At which pressure does CuH4C5SN3 (P2_1) attain a lattice parameter c of 7.7514 Å, within 0.0200 Å? r2SCAN+D3(BJ) calculations in VASP address this. Within this study, simulations are restricted to 0, 2, 4 and 6 GPa.

A first calculation at 2 GPa returns 7.9485 Å. The value so far is too high. Since pressure usually shortens the lattice parameters, the next run uses 4 GPa and gives 7.8239 Å. Linear estimation from the last two points suggests about 5.2 GPa, so 6 GPa is run next, yielding 7.7396 Å. Since this matches the target of 7.7514 Å within the tolerance, no further runs are needed.